The aim is to find the share of Cl replaced by Br at which the lattice parameter a of KCl (CsCl type) reaches 3.7772 Å, within 0.0100 Å. This is determined by calculations with PBEsol in Quantum ESPRESSO. Runs can be performed at 0, 25, 50, 75 and 100 %, and at no other setting.

At 50 %, the first run yields 3.8307 Å. Too high so far. The direction cannot be inferred from a single run, so the next run is at 25 %, with a result of 3.7802 Å. This is within the tolerance, and the search was stopped after two runs.